At what strain along [001] under uniaxial stress would the volume per atom of Zn3HgTeS3 (Cm) reach 24.01 Å³, within 0.01 Å³? Calculations with MACE-MPA-0 in MACE were used to find out. Only a fixed set of settings was available for the simulations: -1.5, -0.75, 0, +0.75 and +1.5 %.

The initial run was made at 0 % and gave 23.93 Å³. With the current value too low, the search drew on a basic fact: stretching a crystal usually gives it more volume. Following it, the next run was made at +0.75 % and gave 24.01 Å³. With that, the target of 24.01 Å³ was met, and the search stopped.